Si9Ge3N16 (P1): setting the density by biaxial strain in the (100) plane

The question is which biaxial strain in the (100) plane brings the density of Si9Ge3N16 (P1) to 3.803 g/cm³, within 0.004 g/cm³. Calculations with r2SCAN in the unnamed code answer it. The set of possible settings is limited to -1.5, -1, -0.5 and 0 %.

At 0 %, the first result is 3.777 g/cm³.

The value so far is too low. It is known that stretching a crystal usually lowers its density. This points to −1 %. The run there gave 3.831 g/cm³.

Fitting a straight line to the last two points puts the target at about −0.48 %. The run at −0.5 %, the nearest option, gives 3.804 g/cm³.

The result lies within the tolerance. No further runs are needed.